This search asks which of 13 crystals of space group P-3m1 has a maximum zone-centre phonon frequency without LO shift of 345.4 cm⁻¹, within 20.0 cm⁻¹. We calculate the maximum zone-centre phonon frequency without LO shift with PBE in VASP 6.6.1, one candidate at a time.

Each candidate already has a volume per atom from earlier calculations. The table collects these values.

| candidate | volume per atom (Å³) |
|---|---|
| Ca2HN | 16.5 |
| MnCdTe2 | 26.8 |
| La2SeO2 | 20.9 |
| TaNbN2 | 10.7 |
| CuIr | 13.6 |
| CoAgAs2 | 17.2 |
| NiPdBi2 | 21.6 |
| CsInI2 | 51.8 |
| LaLu2YO6 | 15.7 |
| LiNiSn2 | 20.2 |
| GaInCu2O4 | 12.9 |
| CsTlBr2 | 44.3 |
| Sn3SeS2 | 25.9 |

The search draws on a trend from earlier results: crystals of space group P-3m1 with a larger volume per atom mostly have a lower maximum zone-centre phonon frequency without LO shift.

The search begins with CsInI2, which gives 71.7 cm⁻¹. To raise the value, the next candidate is CsTlBr2, with a smaller volume per atom of 44.3 Å³. It gives 87.1 cm⁻¹. Since the value is too low, we move to a smaller volume per atom and calculate MnCdTe2 (26.8 Å³), which yields 149.2 cm⁻¹. That is too low, so the next candidate has a smaller volume per atom: Ca2HN, at 16.5 Å³. It gives 741.3 cm⁻¹. From a straight line through the last two points, the target lies at a volume per atom near 23.4 Å³. The nearest remaining crystal, NiPdBi2 at 21.6 Å³, returns 184.8 cm⁻¹. A straight line through the last two results puts the target at a volume per atom of about 20.1 Å³. Among the remaining candidates, LiNiSn2 comes nearest (20.2 Å³), and it gives 339.6 cm⁻¹. This crystal meets the target, and the search ends.